# A target band gap: choosing among crystals that contain nitrogen

To find which of 12 crystals that contain nitrogen has a band gap of 4.962 eV, within 0.090 eV, we run r2SCAN calculations in VASP 6.6.1 on one candidate at a time. Before these calculations, the structures had been relaxed with a different method, PBE. We already have the mean atomic mass for all of them, as listed below.

```
candidate,mean atomic mass (u)
ZrTi2Nb2N5 (Cm),44.3
Sc8AlGaN10 (P-1),29.8
Hf2Ti3CN4 (R3m),56.9
Zn4Si2GeSnN8 (P1),38.8
YAl2InN4 (P3m1),39.2
Sc3S2N (Immm),35.5
SrGeN2 (P4/nmm),47.1
ZrNbCN (P3m1),52.5
TiSi5N8 (R-3m),21.5
InAlN2 (R-3m),42.5
BN (zinc blende),12.4
Al3Ga3In2N8 (Cm),39.5
```

We can use a trend from earlier results: in crystals that contain nitrogen, a higher mean atomic mass usually comes with a smaller band gap. First comes Hf2Ti3CN4: 0.000 eV. The result is below the target, so we move to a lower mean atomic mass. The crystal BN, at 12.4 u, gives 4.966 eV. So this is the crystal we wanted, found after two runs.